### Finding the biaxial strain in its plane that gives Hf2TeSe3 (single layer) the film height I want

The question is at which biaxial strain in its plane the film height of Hf2TeSe3 (single layer) reaches 3.32 Å, within 0.01 Å, and PBEsol calculations in VASP are used to find it. The calculations can only be done at 0, +0.8, +1.6 and +2.4 %, not at values in between.

At 0 %, the first result is 3.41 Å. The first run used the setting at the very end of the range, and its result was too high, so the search continued with the settings on the only side left, beginning with +1.6 %. It gave 3.35 Å. A linear estimate from the last two results points to roughly +2.40 %. Running at +2.4 %, the nearest setting to that, gives 3.32 Å. That falls within the tolerance, so no further runs are needed.

To keep track of everything, I have put all the runs in one table, in the order they were done.

```
strain (%)	height (Å)
0	3.41
1.6	3.35
2.4	3.32
```